### Selecting a crystal from crystals with the zinc-blende structure by its volume per atom

Goal: one of 11 crystals with the zinc-blende structure with a volume per atom of 14.3 Å³, within 0.6 Å³. Candidates are calculated singly with B3LYP in VASP 6.6.1. The candidates and their known mean atomic mass are as follows.

```
candidate  mean atomic mass (u)
GaSb                         96
GaF                          44
BAs                          43
GaP                          50
ZnS                          49
CuI                          95
BeS                          21
BN                           12
CdSe                         96
ZnSe                         72
GaAs                         72
```

The choice follows what earlier results show for crystals with the zinc-blende structure, namely that the volume per atom tends to rise with the mean atomic mass.

My first run is for GaF, and the result is 23.5 Å³. Above the target. A crystal with a lower mean atomic mass comes next, BN with 12 u, giving 5.9 Å³. Drawing a straight line through the last two points, I expect the target near a mean atomic mass of 27 u. I take BeS, at 21 u the nearest one left, and get 14.7 Å³. That matches the target of 14.3 Å³ within the tolerance, and I stop after three runs.